**Matching a target band gap within crystals of three elements**

Among 9 crystals of three elements, I searched for one with a band gap of 6.55 eV, to within 0.30 eV, calculating candidates one by one with Hartree-Fock in VASP. I used structures relaxed with r2SCAN as input for these calculations.

I already have the mean atomic mass for all candidates, as follows.

| candidate | mean atomic mass (u) |
|---|---|
| Hf3SnS8 (P2) | 75.89 |
| KAlO2 (P4_12_12) | 24.52 |
| ZnSnO3 (R3c) | 46.42 |
| InCuTe2 (I-42d) | 108.39 |
| ZrHfO4 (P-4m2) | 55.62 |
| Ca2SO (Pmma) | 32.05 |
| Ba2SO (Pmma) | 80.68 |
| Zn3BeTe4 (P-43m) | 89.44 |
| Hf3SnO8 (P2) | 65.18 |

Among crystals of three elements, a higher mean atomic mass has mostly gone with a smaller band gap in earlier results, so I let that guide which candidate to try. My first calculation is for ZnSnO3. The result is 12.18 eV. That is too high, so I take a crystal with a higher mean atomic mass: Zn3BeTe4, with 89.44 u. It gives 8.15 eV. The last two results define a straight line that reaches the target at a mean atomic mass of about 106.52 u. Of the candidates not yet calculated, InCuTe2 (108.39 u) is closest, and its result is 6.72 eV. I stopped here, since this crystal fits the target of 6.55 eV.